### RbFeTe2 (C2/c): finding the biaxial strain in the (100) plane for a given strain normal to the plane

Find the biaxial strain in the (100) plane that brings the strain normal to the plane of RbFeTe2 (C2/c) to -0.9 % within 0.2 %. Calculations use PBE in VASP. The available settings are -1.5, -0.75, +0.75 and +1.5 %. Runs cannot be performed anywhere else.

A first calculation at -0.75 % yields 0.9 %. So far the result is too high, and a crystal that is stretched in a plane usually gets thinner across it. This points to +1.5 %, where we obtain -1.8 %. A straight line through the last two runs reaches the target at about +0.75 %. The nearest available setting is +0.75 %, which gives -0.9 %. This falls within the tolerance, which ends the search.